The question is which biaxial strain in its plane brings the minimum direct gap of AlN (single layer) to 3.578 eV, within 0.010 eV. Runs with PBE in FLEUR MaX-R8.1 are used to find it. The available runs cover the settings -1.6, -0.8, 0, +0.8 and +1.6 %. No other setting can be run.

A first calculation is made at 0 %. It yields 3.636 eV. The result lies above the target. To find the direction, a second run follows at -0.8 %, giving 3.683 eV. A linear estimate puts the target at roughly +0.99 %. The nearest setting, +0.8 %, gives 3.583 eV. This result lies within the tolerance, so the search ends here.